Finding the biaxial strain in the (001) plane that gives TaW5N6 (Pm) the right density

The aim here is to find the biaxial strain in the (001) plane at which the density of TaW5N6 (Pm) reaches 15.629 g/cm³, within 0.020 g/cm³. Calculations with PET-OMat-S in UPET provide the answer. Because runs can only be performed at -0.8, 0, +0.8 and +1.6 %, the question comes down to choosing among these settings.

The search begins at +0.8 %, where the result is 15.518 g/cm³. So far the result is too low. Physics offers a guide here: stretching a crystal usually lowers its density. Following that hint, the next run uses −0.8 % and yields 15.760 g/cm³.

A straight line through the last two runs reaches the target at about +0.07 %. The nearest available setting is 0 %, which gives 15.638 g/cm³. This is within the tolerance of the target value, so no further runs are needed.

Gathered in one place, the runs look like this, listed from first to last.

<table>
<tr><th>strain (%)</th><th>density (g/cm³)</th></tr>
<tr><td>0.8</td><td>15.518</td></tr>
<tr><td>−0.8</td><td>15.760</td></tr>
<tr><td>0</td><td>15.638</td></tr>
</table>